We look among 11 crystals that contain phosphorus for one with a band gap of 1.17 eV, within 0.05 eV. The band gap is calculated for one candidate at a time, with rev-vdW-DF2 in CP2K. All geometries had been optimized with PBEsol before this work. The known mean atomic masses of the candidates are as follows.

| candidate | structure | mean atomic mass (u) |
|---|---|---|
| Al5GaAs4P2 | Cm | 47.19 |
| AlGa3SbAs2P | Cm | 67.34 |
| AlCuAs2P2 | C2 | 50.39 |
| KMgP | P4/nmm | 31.46 |
| AlInP2 | R3m | 50.94 |
| Al2GaInP4 | Pm | 45.30 |
| Sn2P2IBr | Cm | 84.36 |
| Al3Ga2InP6 | Cm | 43.42 |
| ScAlP2 | P3m1 | 33.47 |
| AlInP2 | P3m1 | 50.94 |
| Ga2AsP | P-4m2 | 61.34 |

In earlier results for crystals that contain phosphorus, a smaller band gap mostly comes with a higher mean atomic mass. Candidates are chosen with this in mind. We start with AlCuAs2P2. It gives 0.87 eV. Since this is too low, a crystal with a lower mean atomic mass is taken next: Al3Ga2InP6, with a mean atomic mass of 43.42 u, which gives 1.55 eV. A straight line through the last two results puts the target at a mean atomic mass of about 47.32 u. Of the remaining candidates, Al5GaAs4P2 comes nearest, at 47.19 u. It gives 1.53 eV. The search ended without a match. The results so far and the search rule place the wanted mean atomic mass between 47.19 u and 50.39 u. No untried candidate falls in that range. The closest result was that of AlCuAs2P2, at 0.87 eV.